For Al3GaP4 (P-43m), we want the strain along [001] under uniaxial stress that gives a transverse strain of -0.27 % within 0.05 %. Calculations with PBEsol in the unnamed plane-wave code settle this. Keep in mind that runs can be done only at -1.5, -0.75, +0.75 and +1.5 %.

At -0.75 %, the first result is 0.25 %. The value so far is too high. Since a crystal that is stretched in one direction usually shrinks across it, the next run uses +1.5 %, which gives -0.49 %. A straight line through the last two runs reaches the target at about +0.83 %. The nearest available setting is +0.75 %, which gives -0.25 %. This meets the target of -0.27 % within the tolerance, so no further runs are needed. In total the search took three runs.